Search among crystals of three elements for a target band gap

Which of 13 crystals of three elements has a band gap of 0.6 eV, within 0.1 eV? To answer this, WC calculations in SIESTA were run for one candidate at a time. The calculations used structures relaxed beforehand with PBEsol.

Each candidate's mean atomic mass was available in advance and is tabulated here.

| candidate | structure | mean atomic mass (u) |
|---|---|---|
| Nb5Se2S2 | C2/m | 76.29 |
| Mn2P2O7 | C2/m | 25.80 |
| CrPtTe2 | P-3m1 | 125.57 |
| ZnCd3S4 | P-43m | 66.36 |
| LuNbO4 | C2/c | 55.31 |
| ZrPt3Si4 | Pm | 98.60 |
| CoNi2Cu | R3m | 59.97 |
| AlTlO2 | Fd-3m | 65.84 |
| SiGeO4 | C222_1 | 27.45 |
| Si4GeC5 | R3m | 24.50 |
| AlGa7As8 | P3m1 | 69.65 |
| Zr2RuC | P6_3/mmc | 73.88 |
| TaNb2P3 | Cc | 76.61 |

Among crystals of three elements, a higher mean atomic mass had mostly gone with a smaller band gap in earlier results. The search used this as a guide, within crystals of three elements only.

1. The first calculation, for SiGeO4, returned 4.1 eV.
2. Since the value exceeded the target, ZrPt3Si4 was chosen for its higher mean atomic mass of 98.60 u. Its result was 0.0 eV.
3. Linear estimate of the mean atomic mass at the target: about 88.19 u. Nearest remaining candidate: TaNb2P3 (76.61 u). Result: 0.0 eV.
4. Too low. A lower mean atomic mass was sought, and AlTlO2, at 65.84 u, gave 2.1 eV.
5. The last two results, joined by a straight line, pointed to a mean atomic mass of about 73.53 u. Among the remaining crystals, Zr2RuC was closest at 73.88 u, giving 0.0 eV.
6. From the last two points, a straight line gave about 71.58 u for the mean atomic mass at the target. AlGa7As8, with 69.65 u, was nearest among those left and gave 0.6 eV.

It matched 0.6 eV within the tolerance, which identified it as the crystal looked for. The search took six runs.